For TiSnPbC (Pmm2), we look for the pressure giving a lattice parameter b of 3.438 Å, accepting results within 0.003 Å. The calculations use LDA in SIESTA 5.4.2. Only the settings 0, 1, 2 and 3 GPa are available for runs in this workflow.

At 0 GPa, the initial run yields 3.494 Å. Because pressure usually shortens the lattice parameters and the current value is too high, the workflow selects 1 GPa as the next setting. It returns 3.473 Å. A linear estimate from the last two results puts the target at roughly 2.7 GPa, so the next run is at 3 GPa. It gives 3.437 Å. With this value inside the tolerance, the workflow finishes.